# The band gap across crystals of space group C2: finding a match to a target

We have 13 crystals of space group C2 and want one with a band gap of 1.00 eV, give or take 0.09 eV. The band gap is obtained from LDA calculations in VASP, for one candidate after another. Structural relaxation was carried out earlier with r2SCAN and not repeated for these calculations.

The candidates and their known mean atomic masses are as follows.

```
candidate    mean atomic mass (u)
Zn3Si2GeP6                     43
Si2SnO6                        30
AlGaInSbAs2                    81
Zn4SiGe3As8                    69
Cu2B2SeS3                      40
Ca3Mg3N4                       25
Zn4SiSn3As8                    78
Ni3Pd3C2                       65
K2BiSbO4                       59
Si3Ge2SnN8                     33
AgAuSn3                       132
Al2Ga3InP6                     47
CaCo2Si4O12                    24
```

Earlier results for crystals of space group C2 show that those with a higher mean atomic mass mostly have a smaller band gap. This guides the choice of the next candidate.

For the first candidate, K2BiSbO4, the calculation gives 1.67 eV. To bring the value down, we pick Zn4SiSn3As8, whose mean atomic mass of 78 u is higher. This yields 0.00 eV. The value is below the target, so we turn to a crystal with a lower mean atomic mass. For Ni3Pd3C2, at 65 u, the result is 0.00 eV. It is worth recording where this search finishes. The bounds on the mean atomic mass are 59 u and 65 u, fixed by the results so far and by the guiding rule, and no untried crystal falls between them. The best we managed was 1.67 eV, for K2BiSbO4, after three runs in total.